Finding the biaxial strain in the (11-20) plane at which WMo2N3 (P-6m2) reaches a chosen volume per atom

Here I looked for the biaxial strain in the (11-20) plane that gives WMo2N3 (P-6m2) a volume per atom of 10.299 Å³, allowing a deviation of 0.030 Å³. All runs used r2SCAN in VASP. Since the calculations can only be done at -2, -1, 0, +1 and +2 %, the question really comes down to which of these settings gets closest.

Starting at -2 %, the value is 9.799 Å³.

The current result is too low, and stretching a crystal usually gives it more volume. Putting those two together, the next setting to try was -1 %. It gave 9.919 Å³.

The last two points, joined by a straight line, hit the target at about +2.2 %. The nearest setting to that is +2 %, which comes out at 10.302 Å³.

That is within the tolerance, so the search stops here.